**Biaxial strain in the (100) plane as a route to a target band gap in SiO2 (rutile)**

This search looks for the biaxial strain in the (100) plane at which the band gap of SiO2 (rutile) equals 6.04 eV, to within 0.02 eV. All runs are done with LDA in the unnamed code. Only -1, -0.5, 0, +0.5 and +1 % are possible as settings for the runs.

A first run at 0 % gives 5.81 eV.

The result is too low, but a single run does not show the direction. The next run, at -1 %, gives 6.04 eV. This is within the tolerance. The search is complete.